### Finding the strain along [1-100] under uniaxial stress that gives NbW3SeS7 (P3m1) a chosen volume per atom

This section searches for the strain along [1-100] under uniaxial stress that brings the volume per atom of NbW3SeS7 (P3m1) to 17.307 Å³, to within 0.020 Å³, using GFN1-xTB calculations in tblite 0.8.0. The choice is limited to -1, 0, +1 and +2 %, since these are the only settings at which runs can be made.

The first run, at +2 %, gives 17.357 Å³.

Here the value is too high, and stretching a crystal usually gives it more volume. This points to +1 % as the next setting, which yields 17.240 Å³.

No setting reaches the target of 17.307 Å³. The neighbouring settings +1 % and +2 % give results on either side of it, but neither lies within the tolerance. The closer of the two is +2 %, with 17.357 Å³. A straight line between the two results crosses the target at about +1.6 %.